## Matching a wanted shear modulus within a set of crystals with the fcc structure

Calculations with PET-OMat-S in UPET 0.3.1 were made one candidate at a time to find which of 11 crystals with the fcc structure had a shear modulus of 40.24 GPa, with a tolerance of 2.00 GPa.

Previous calculations supplied the mean nearest-neighbour distance of all candidates, which are set out in the following table.

```
candidate,mean nearest-neighbour distance (Å)
Sc,3.2671
Ac,4.0056
Cu,2.5541
Sr,4.2651
Ca,3.9033
Ag,2.9341
Y,3.5758
Li,3.0512
Zr,3.2008
Pt,2.8062
Rh,2.7079
```

In choosing among the candidates, use was made of earlier results for crystals with the fcc structure: those with a larger mean nearest-neighbour distance had mostly shown a lower shear modulus.

The first crystal calculated was Y. Its shear modulus came out at 16.44 GPa. Since the result was too low, the search moved to Sc, a crystal with a smaller mean nearest-neighbour distance of 3.2671 Å. Its value was 20.47 GPa. The result fell short of the target, and a candidate with a smaller mean nearest-neighbour distance was chosen, Ag at 2.9341 Å. This gave 21.85 GPa. As the value was below the target, Rh was calculated next, having a smaller mean nearest-neighbour distance, 2.7079 Å. It gave 141.71 GPa. A linear estimate from the last two results placed the target near a mean nearest-neighbour distance of 2.8994 Å. The closest remaining candidate was Pt, with 2.8062 Å, which gave 46.08 GPa. After five runs, the search was brought to a close with no crystal found. The results gathered up to that point, read according to the guiding rule, placed the mean nearest-neighbour distance of the sought crystal between 2.8062 Å and 2.9341 Å. No remaining candidate had a value in that interval, and the closest result had been 46.08 GPa for Pt.